Goal: find the biaxial strain in the (0001) plane that gives Al3GaO6 (R-3) a minimum direct gap of 5.15 eV, to within 0.04 eV. Each run is a PBEsol calculation in VASP 6.6.1. Calculations exist for -2, -1, 0, +1 and +2 % and for no other settings.

Starting at 0 % yields 4.90 eV. Below target. With only one run the direction is unclear, so we test -2 %, which gives 5.17 eV. The result meets the tolerance. We stop here.